# ZrTiO4 (I-4m2): choice of biaxial strain in the (001) plane for a target density

PBE calculations in VASP 6.6.1 are used to find the biaxial strain in the (001) plane that gives ZrTiO4 (I-4m2) a density of 4.180 g/cm³. A result within 0.008 g/cm³ counts as a match. The settings that can be computed are 0, +1.5, +3 and +4.5 %.

The search starts at 0 %. The result there is 4.278 g/cm³. A value that is too high calls for a change of setting. It is known that stretching a crystal usually lowers its density. This points to +1.5 %. With +1.5 %, the value is 4.232 g/cm³. A straight line through the last two runs reaches the target at about +3.2 %. The nearest available setting is +3 %. It gives 4.181 g/cm³. That is within the allowed distance from 4.180 g/cm³. The search is complete.